The aim of this search is to find the pressure at which the lattice parameter a of Ni3PtSi3Ge (Pm) reaches 5.2793 Å, within 0.0020 Å. The question is answered with MACE-MPA-0 calculations in MACE. It should be kept in mind that the runs are restricted to the settings 0, 2, 4 and 8 GPa.

As a starting point, a run at 0 GPa yields 5.2993 Å. So far the value is too high. Since pressure usually shortens the lattice parameters, the next setting should lie on the side that corrects this, and 2 GPa was chosen. It gave 5.2891 Å.

By a linear estimate from the two most recent runs, the target lies at about 3.9 GPa. The calculation at the nearest available setting, 4 GPa, gives 5.2791 Å. The value now agrees with the target of 5.2793 Å within the tolerance, and the search is complete after three runs.